### Screening films with (110) faces that contain oxygen by their ionisation energy

Here we search 8 films with (110) faces that contain oxygen for one with an ionisation energy of 5.334 eV, accepting a deviation of 0.100 eV. The calculations, made one candidate at a time, use r2SCAN in the unnamed plane-wave code.

We start from earlier calculations, which provide the mean nearest-neighbour distance of each candidate. The following table summarizes them.

| candidate | crystal structure | film | mean nearest-neighbour distance (Å) |
|---|---|---|---|
| Sr2SnO4(110) | Cmce | 10.4 Å | 2.139 |
| Li2SiO3(110) | Cmc2_1 | 4.6 Å | 1.667 |
| SiO2(110) | rutile | 12.0 Å | 1.723 |
| MgVO3(110) | Cmcm | 14.0 Å | 1.793 |
| ZnCdO2(110) | P4/mmm | 11.5 Å | 2.179 |
| Ba2YNbO6(110) | Fm-3m | 8.9 Å | 2.153 |
| TiO2(110) | rutile | 16.2 Å | 1.891 |
| SnSiO4(110) | C222_1 | 5.1 Å | 1.696 |

Earlier results for films with (110) faces that contain oxygen show that those with a larger mean nearest-neighbour distance mostly have a lower ionisation energy. We use this trend to guide our choice. To begin with, we calculate ZnCdO2(110) and find an ionisation energy of 4.587 eV. The result falls short of the target. Following the rule of thumb, we move to a smaller mean nearest-neighbour distance and calculate Sr2SnO4(110), whose mean nearest-neighbour distance is 2.139 Å. The result is 5.290 eV. With this result we have found the crystal we were looking for, and no further candidates need to be examined.